Tuning the refractive index of ZnS (zinc blende) by share of S replaced by Se

To find the share of S replaced by Se that brings the refractive index of ZnS (zinc blende) to 2.458 (within 0.010), a series of PBEsol calculations was run in VASP. Only the following settings can be checked: 0, 25, 50 and 75 %.

Run 1 was made at 50 % and gave 2.592. Since the value is too high and the direction is not yet known, a second run was made at 0 %. It gives 2.463. Since this is within tolerance, the search ends after two runs.